Target: a minimum direct gap of 1.600 eV within 0.010 eV for WS2 (single layer). Variable: biaxial strain in its plane. Calculations: LDA (VWN), FLEUR MaX-R8.1. Structural relaxation was done separately, with r2SCAN. Restriction: the setting is limited to -0.75, 0, +0.75 and +1.5 %.

First run, at 0 %: 1.782 eV. The value is too high. One run does not give the direction, so a second run follows at +1.5 %: 1.595 eV. This is within the tolerance, and the search ends. Interpolation between the runs places exactly 1.600 eV at about +1.460 %.